# Finding the biaxial strain in the (001) plane that gives HgTe (zinc blende) the wanted density

For HgTe (zinc blende), the density should come to 8.24 g/cm³, within 0.02 g/cm³, and the task is to find the biaxial strain in the (001) plane that does this. Calculations are made with Stillinger-Weber in LAMMPS. For reference, the settings that can be run are -4.5, -3, -1.5 and 0 %. Values in between cannot be computed directly.

At 0 % the result is 8.09 g/cm³. The value so far is too low. Since stretching a crystal usually lowers its density, the next run moves to -3 %, which gives 8.28 g/cm³.

The results at -3 % and 0 % bracket the target. A run at -1.5 %, between the two, gives 8.18 g/cm³. The search ends without a match. The target of 8.24 g/cm³ lies between the results of -3 % and -1.5 %, which are neighbours among the available settings, yet both fall outside the tolerance. -3 % comes closest, at 8.28 g/cm³. Interpolating linearly between the two gives about -2.4 % for the target.